Among 12 films that contain antimony, one was sought whose minimum direct gap came to 0.978 eV, to within 0.040 eV. The candidates were calculated one by one with PBE, using VASP 6.6.1. Values of the mean nearest-neighbour distance, known for each candidate from earlier work, are given in the table below.

| candidate | crystal structure | film | mean nearest-neighbour distance (Å) |
|---|---|---|---|
| In3SbAs2(100) | Imm2 | 6.7 Å | 2.706 |
| Ga2InSb2P(11-20) | P3m1 | 4.3 Å | 2.524 |
| KSb2(010) | C2/m | 8.4 Å | 3.083 |
| Li2NbSbO6(11-20) | R-3 | 7.8 Å | 1.926 |
| B2SbAs(11-20) | R3m | 7.2 Å | 2.102 |
| Al4GaSb2As3(11-20) | R3m | 8.4 Å | 2.510 |
| Al3Ga2InSb6(100) | C2 | 13.3 Å | 2.698 |
| AlGaIn2Sb4(11-20) | R3m | 6.8 Å | 2.753 |
| MgSiSb2(010) | Pna2_1 | 9.0 Å | 2.629 |
| AlSb(11-20) | wurtzite | 8.8 Å | 2.669 |
| In5Sb2As3(100) | Imm2 | 9.0 Å | 2.703 |
| AlGaInSb3(11-20) | P3m1 | 6.7 Å | 2.719 |

In choosing among the candidates, use was made of earlier results for films that contain antimony: those with a larger mean nearest-neighbour distance had mostly shown a smaller minimum direct gap.

For KSb2(010), the first candidate, the minimum direct gap was 0.377 eV. As the value was below the target, In5Sb2As3(100) was calculated next, having a smaller mean nearest-neighbour distance, 2.703 Å. It gave 0.736 eV. A straight line through the last two results put the target at a mean nearest-neighbour distance of about 2.447 Å. Of the candidates left, Al4GaSb2As3(11-20) came nearest, at 2.510 Å, and it gave 1.214 eV. By a linear estimate through the last two results, the target lay at a mean nearest-neighbour distance of about 2.605 Å. Of those not yet calculated, MgSiSb2(010), at 2.629 Å, came closest. It gave 0.970 eV. This result met the target of 0.978 eV within the tolerance, so the crystal sought had been identified after four runs.